### ZrTi2Si2Ge (Cmmm): setting the density with the pressure

The question here is at which pressure the density of ZrTi2Si2Ge (Cmmm) reaches 6.12 g/cm³, within 0.03 g/cm³. We answer it with PBEsol calculations in GPAW. The available settings are limited to 0, 5, 10 and 15 GPa.

We start at 0 GPa and get 5.55 g/cm³. Our current value is too low, and pressure raises the density. The search therefore moves to 10 GPa, which gives 5.96 g/cm³. The last two runs, joined by a straight line, put the target at roughly 13.9 GPa. At 15 GPa, the closest setting to that, the result is 6.13 g/cm³. The result falls within the tolerance, so the search is finished after three runs.